At which share of Ge replaced by Si does the maximum atomic spin moment of FeRhGe (P-62m) come to 2.79 μB, within 0.01 μB? Calculations with PBEsol in CP2K 2026.2 answer the question. For this question, the data set offers runs at 0, 33.3, 66.7 and 100 % and nowhere else.

The search begins at 100 %, which gives 2.75 μB. The search opens at the extreme setting, and the result falls short of the target. Settings on one side are all that is left, and the next run, at 66.7 %, yields 2.79 μB. This value falls within the tolerance of the target, so the search ends here after two runs.